## Finding the strain along [0001] under uniaxial stress that gives Mg2SiSnO6 (R3) a chosen density

We look for the strain along [0001] under uniaxial stress at which the density of Mg2SiSnO6 (R3) reaches 4.94 g/cm³ within 0.01 g/cm³, and answer this with PBEsol calculations in VASP 6.6.1. The available settings are -3, -1.5, 0, +1.5 and +3 %, and no others.

At 0 %, the first run yields 4.84 g/cm³.

So far the result is too low, and stretching a crystal usually lowers its density. The search therefore continues with −3 % and obtains 4.94 g/cm³.

With this value inside the tolerance, no further run is needed.